The task is to pick, from 14 crystals that contain zinc, one with a band gap of 2.4 eV, allowing 0.1 eV either way. The band gap of each candidate is calculated with PBE in SIESTA, one at a time. The table below gives the known mean atomic mass of each candidate.

| candidate | mean atomic mass (u) |
|---|---|
| ZnCd3O4 (C2/m) | 58 |
| ZnAg2SiS4 (I-42m) | 55 |
| Zn4Se3S (Cm) | 66 |
| Ba2ZnN2 (I4/mmm) | 74 |
| ScZn3GaO6 (R3m) | 37 |
| MgZn5Al3GaO12 (Cm) | 32 |
| MgZnSnO3 (P3m1) | 43 |
| Hf4ZnSi (I422) | 135 |
| Na3LiZn2S4 (Imm2) | 33 |
| MgZn3CdO5 (Cm) | 41 |
| ZnCd7Te4S4 (R3m) | 93 |
| Mg3ZnO4 (P-3m1) | 25 |
| ZnSiAsP (R3m) | 50 |
| HfZn2 (cubic Laves) | 103 |

A useful guide here comes from earlier results for crystals that contain zinc. In these, a higher mean atomic mass is mostly found together with a smaller band gap, and we chose candidates accordingly.

The calculation for MgZnSnO3, the first candidate, gives 0.9 eV. This is too low, so we next take a crystal with a lower mean atomic mass: Mg3ZnO4, whose mean atomic mass is 25 u. It gives 2.4 eV. With this result the crystal meets the requirement, and the search stops.